Target for this series: a volume per atom of 26.214 Å³ for Ga2In6Te3Se5 (Pm), within 0.200 Å³, by adjusting the share of In replaced by Al. Calculations are done with LDA in SIESTA. Only the settings 0, 16.7, 66.7, 83.3 and 100 % were available for the calculations.

A first calculation was made at 16.7 %. It gave 28.945 Å³. As the value is too high and the direction is not yet known, a second point was calculated at 0 %. The result was 29.346 Å³. The change was in the wrong direction. A run at 66.7 %, on the opposite side, gave 27.300 Å³. The change was in the right direction but insufficient, so the setting was moved further, to 83.3 %. It gave 26.822 Å³. The direction was correct but the step too small. Continuing to 100 % gave 26.307 Å³. The result agrees with the target of 26.214 Å³ within the tolerance, so no further runs are needed. The search took five runs.